The aim is a band gap of 3.55 eV for HfSiSnO6 (P2), within 0.01 eV, and the strain along [010] under uniaxial stress needed for it is determined by calculation (PBEsol, SIESTA 5.4.2). The structures used here had been relaxed beforehand with LDA. Runs are possible at -3, -1.5, 0, +1.5 and +3 % and at no other settings.

A first run was made at 0 %, giving 3.58 eV. This value is too high, and from a single run the direction of the correction cannot be told, so a second run was made at -3 %. It gave 3.61 eV. The linear estimate based on the last two runs is about +3.0 %. Since +3 % is the nearest available setting, it was chosen, giving 3.51 eV. The target lies between the results at 0 % and +3 %, so +1.5 % was tried next. It gave 3.55 eV. The tolerance is met, so the search is ended here.